Here 12 crystals that contain gallium are searched for a formation energy of -0.41 eV/atom, within 0.07 eV/atom, with one candidate at a time calculated by PBE in CP2K 2026.2. The table below summarises the mean nearest-neighbour distance of the candidates, known from earlier calculations.

| candidate | structure | mean nearest-neighbour distance (Å) |
|---|---|---|
| Ga3W | I4/mmm | 2.717 |
| LaYGa2O6 | I-42m | 2.073 |
| GaIn2Sb2As | Imm2 | 2.666 |
| LuGa5Co | P4/mmm | 2.608 |
| Ga4Tl4TeSe6S | Amm2 | 2.657 |
| GaAlSb2 | R3m | 2.699 |
| CaGaSiH | P3m1 | 2.092 |
| Li2GaInO4 | P2/m | 2.116 |
| ScGaCu2O4 | P-3m1 | 1.918 |
| YGaP2 | P-4m2 | 2.514 |
| CaGa3Si | I4mm | 2.683 |
| Ga3In2SbAs4 | R3m | 2.576 |

Earlier results for crystals that contain gallium show that those with a larger mean nearest-neighbour distance mostly have a higher formation energy, which guides the choice among these candidates.

For GaAlSb2, the first candidate, the result is -0.19 eV/atom. Next, because the value is too high, comes LuGa5Co, whose mean nearest-neighbour distance of 2.608 Å is smaller. Its result is -0.42 eV/atom. Since this is within the tolerance of the target value, this crystal is the one that was looked for, found after two runs.